Among 12 crystals that contain antimony, a crystal with a mean nearest-neighbour distance of 2.54 Å, within 0.03 Å, is sought. The candidates are calculated individually with optB88-vdW in SIESTA.

The table below gives the known mean atomic mass for every candidate.

\begin{tabular}{lr}
\hline
candidate & mean atomic mass (u) \\
\hline
Sn2SbAsTe5 (P3m1) & 119.12 \\
TaBi2SbCl2 (P-6m2) & 131.93 \\
Ag4SbAs (P4mm) & 104.69 \\
AlSbO4 (P6\_3mc) & 35.46 \\
Al4Sb3P (P-43m) & 63.02 \\
AlBiSb2Te6 (R3m) & 124.51 \\
TaSbBr8 (P2/m) & 94.19 \\
Ga3SbAsP3 (Cm) & 62.35 \\
Sb4Te5Se (R-3m) & 120.40 \\
In4SbP3 (P3m1) & 84.25 \\
Al2InSb3 (P3m1) & 89.01 \\
Al3Sb2As (I-4m2) & 66.56 \\
\hline
\end{tabular}

In earlier results for crystals that contain antimony, the mean atomic mass and the mean nearest-neighbour distance mostly rise together, so that a higher mean atomic mass tends to accompany a larger mean nearest-neighbour distance. This informs the choice of candidate.

1. Calculation begins with Ga3SbAsP3, which gives 2.45 Å.
2. The result is too low, so a crystal with a higher mean atomic mass is taken next: Al3Sb2As, with a mean atomic mass of 66.56 u. It gives 2.62 Å.
3. Since the value exceeds the target, the next candidate has a lower mean atomic mass. This is Al4Sb3P (63.02 u), which yields 2.55 Å.

This crystal therefore meets the requirement, and the search concludes after three runs.